The target is a mean nearest-neighbour distance of 2.1138 Å ± 0.0020 Å for HfTiSnPbO6 (F-43m). The pressure is varied and each setting is evaluated with PBEsol in VASP. Calculations are available only at the following settings: 0, 3, 6 and 9 GPa.

At 0 GPa, the initial calculation yields 2.1363 Å. It is known that pressure usually brings the atoms closer together. As the value so far is too high, the search moves to 3 GPa, which gives 2.1249 Å. A linear fit to the two most recent results places the target near 5.9 GPa. At 6 GPa, the nearest setting available, the result is 2.1143 Å. This lies within the tolerance, and the search ends.